**Searching crystals of two elements for a given band gap**

The band gap is to be 6.1 eV, within 0.2 eV, for one of 9 crystals of two elements. Candidates are calculated singly with B3LYP, using VASP. Structural relaxation had been carried out beforehand with PBE. Known values of mean atomic mass for the candidates:

```
candidate    structure  mean atomic mass (u)
ZnS        zinc blende                    49
BAs        zinc blende                    43
PbS          rock salt                   120
NbTe4           P4/mcc                   121
ZrO2              Pbcn                    41
MgO          rock salt                    20
GaP        zinc blende                    50
RbI          CsCl type                   106
SiSn              Pmma                    73
```

Among crystals of two elements, a higher mean atomic mass has mostly gone with a smaller band gap in earlier results, and we use this to choose.

1. We begin with MgO, which gives 6.7 eV.
2. The result is too high, so a crystal with a higher mean atomic mass comes next: BAs, with a mean atomic mass of 43 u. It gives 2.5 eV.
3. The result is too low, so a crystal with a lower mean atomic mass comes next: ZrO2, with a mean atomic mass of 41 u. It gives 6.2 eV.

The result agrees with the target of 6.1 eV within the tolerance, so this is the crystal sought.